## Identifying which of the sheets that contain manganese meets a set maximum atomic spin moment

Among 10 sheets that contain manganese, a crystal with a maximum atomic spin moment of 2.431 μB, within 0.080 μB, was sought. Candidates were calculated one after another using PBEsol in GPAW 26.7.0. The following values of density of states near the Fermi level, one per candidate, came from earlier calculations.

```
candidate,DOS within 0.2 eV of the Fermi level (states/eV per atom)
Mn2GeO2,0.49
Mn2P2Te3S3,0.38
Mn2FeO6,0.60
MnFeP2S6,0.80
ZrMnPTe2,0.50
Mn2TeSe,0.57
MnFeP2Te6,0.38
Mn2SbPSe6,0.44
MnPSe3,0.42
MnSeS,0.44
```

In earlier results for sheets that contain manganese, a smaller maximum atomic spin moment was mostly found where the density of states near the Fermi level was higher. This trend guided the search.

The search began with Mn2TeSe, whose maximum atomic spin moment came out as 1.506 μB.

To bring the value up toward the target, Mn2SbPSe6 was taken next for its lower density of states near the Fermi level of 0.44 states/eV per atom. The result was 3.571 μB.

A straight line through the last two results gave about 0.51 states/eV per atom for the density of states near the Fermi level at the target. The candidate left closest to this was ZrMnPTe2, at 0.50 states/eV per atom, and it gave 1.749 μB.

A straight line through the last two results put the target at a density of states near the Fermi level of about 0.48 states/eV per atom. Of the remaining candidates, Mn2GeO2 came nearest, with 0.49 states/eV per atom, and it gave 2.731 μB.

Outcome of the search: no match. Following the results and the rule used to choose candidates, the density of states near the Fermi level of the wanted crystal was expected to lie between 0.49 states/eV per atom and 0.50 states/eV per atom. No untried candidate was in that window. The closest value, 2.731 μB, came from Mn2GeO2.